The share of In replaced by Zn is varied until the density of MgIn (Amm2) equals 4.72 g/cm³ to within 0.04 g/cm³. Each run is a calculation with r2SCAN in the unnamed code. Runs can be carried out at 0, 33.3, 50, 83.3 and 100 % only.

A first calculation is carried out at 83.3 %. It gives 4.22 g/cm³. The value falls short of the target, but one run alone does not indicate the direction of change. A second calculation at 50 % gives 4.55 g/cm³. A straight line through the last two runs reaches the target at about 33 %. The nearest available setting is 33.3 %, which gives 4.70 g/cm³. This value agrees with the target of 4.72 g/cm³ within the tolerance, so no further run is required.